Among 10 crystals of space group P4/mmm that contain platinum, we seek a net spin moment per atom of 0.873 μB, allowing a deviation of 0.070 μB. Calculations with PBE in CP2K 2026.2 proceed one candidate at a time.

Earlier calculations give the density of states near the Fermi level of each candidate, as the following table lists.

| candidate | DOS within 0.2 eV of the Fermi level (states/eV per atom) |
|---|---|
| Mn2PdPt | 0.5 |
| Fe4Co3Pt | 0.9 |
| Fe2PdPt | 0.7 |
| CoPt | 1.1 |
| FeNi6Pt | 1.2 |
| Fe5Co4Pt | 0.6 |
| Ti6PdPt | 1.5 |
| AgPtRu4 | 1.6 |
| Fe2Co2NiPt | 0.8 |
| FePt | 0.7 |

The choice of the next candidate follows a trend seen in earlier results for crystals of space group P4/mmm that contain platinum: a higher density of states near the Fermi level mostly comes with a smaller net spin moment per atom.

1. We begin with AgPtRu4, which gives 0.457 μB.
2. The value lies below the target. We therefore choose Ti6PdPt, with a lower density of states near the Fermi level of 1.5 states/eV per atom, and obtain 0.215 μB.
3. The rule of thumb fails for Ti6PdPt, whose result lies further from the target. The density of states near the Fermi level therefore does not determine everything, and we carry on. We are below the target and move to FeNi6Pt, whose density of states near the Fermi level of 1.2 states/eV per atom is lower. This gives 0.891 μB.

With this crystal the search reaches its goal. It takes three runs in all.